Let's find a crystal among 13 crystals of four elements whose formation energy is -2.11 eV/atom, within 0.08 eV/atom. We run VASP with PBEsol on one candidate at a time. From earlier calculations, we already know the mean nearest-neighbour distance of each candidate:

```
candidate,structure,mean nearest-neighbour distance (Å)
AlWMo3S8,R3m,2.3089
LuY3Zr4Hf8,P-6m2,3.1248
CdSn2TeSe2,Imm2,2.8854
AlIn3AsN3,P3m1,2.1243
TiAlCoCu,P4mm,2.4948
Ba2Sc2MnO6,I4/mmm,2.0718
Al3NiPtMo,Amm2,2.5957
ScNbI2N2,P-6m2,2.2685
Al5InAs3P3,Cm,2.4094
TaNbBi2O8,P2/c,1.9355
Y2CuAuSb4,P-4m2,2.9198
HfV2CN2,P3m1,2.0956
ScAlGeO,R-3m,2.1165
```

We can use a trend from earlier results: among crystals of four elements, the mean nearest-neighbour distance and the formation energy mostly rise together. So when the formation energy should be higher, we pick a candidate whose mean nearest-neighbour distance is larger.

The first candidate is ScAlGeO, which gives -1.51 eV/atom. The result exceeds the target, so a smaller mean nearest-neighbour distance is needed. TaNbBi2O8 has 1.9355 Å and gives -2.13 eV/atom. That matches the target of -2.11 eV/atom, and we can stop after two runs.